Uniaxial stress of WMoTe2Se2 (Cm) as a function of strain along [010] under uniaxial stress

The question is which strain along [010] under uniaxial stress brings the uniaxial stress of WMoTe2Se2 (Cm) to -3.71 GPa, within 0.30 GPa. It is answered with rev-vdW-DF2 in VASP. Values are available at -2.4, -1.2, +1.2 and +2.4 %. Other settings have no entries.

First run: at -1.2 %, -1.82 GPa. The last value was too high. It is known that more stretching needs more tensile stress. The next run therefore uses -2.4 %, and the result is -3.84 GPa. This is within the tolerance. The search ends here. For exactly -3.71 GPa, interpolation between the runs gives about -2.32 %.